### Sc (hcp): choosing the pressure to reach a target c-axis Drude plasma energy

Using PBEsol in the unnamed code, we look for the pressure at which the c-axis Drude plasma energy of Sc (hcp) equals 5.509 eV to within 0.020 eV. The choice is limited to 0, 1.5, 3 and 4.5 GPa. Runs at other settings are not possible.

Our starting point is 0 GPa, which gives 5.091 eV. Because the first run already sat at the end of the range and came out too low, every remaining setting lies on one side of it. We therefore continued with 3 GPa and obtained 5.369 eV. From the last two runs, a linear estimate gives about 4.5 GPa. At 4.5 GPa, the nearest available setting, the result is 5.499 eV. The result lies within the tolerance, which completes the search after three runs.